Candidates for a target effective hole mass among crystals of 5 elements

Among 11 crystals of 5 elements, one with an effective hole mass of 2.006 mₑ, within 0.200 mₑ, is sought. Calculations use LDA in GPAW, one candidate per run. Structural relaxation was done separately, with PBE, prior to these calculations.

For each candidate, band gap is already available from earlier calculations:

```
candidate      structure  band gap (eV)
NaH6SeO6F             R3            2.9
NaH6SO6F              R3            4.2
MgZn2CdTe3Se          Pm            0.7
KBe2BO3F2            R32            5.7
Cs2SnPbBr3Cl3         Pm            1.3
Al4Ga2SbAs4P        C222            0.9
LaMgTlMoO6         F-43m            1.1
TaNbAl2N4O2           P1            2.8
NaLiTaNbO6            C2            3.8
Cs2AgAuI3Cl3        Fmm2            0.9
K4Na4SiGe3As8         C2            0.6
```

Within crystals of 5 elements, earlier results link a larger band gap to a larger effective hole mass in most cases. The selection relies on this.

Candidate 1: Cs2SnPbBr3Cl3. Result: 0.193 mₑ. The last value is too low. Moving to a larger band gap, the next candidate is NaH6SeO6F, with 2.9 eV. It gives 5.781 mₑ. The last value is too high. Moving to a smaller band gap, the next candidate is TaNbAl2N4O2, with 2.8 eV. It gives 2.101 mₑ. The target of 2.006 mₑ is met by this crystal, and the search stops here.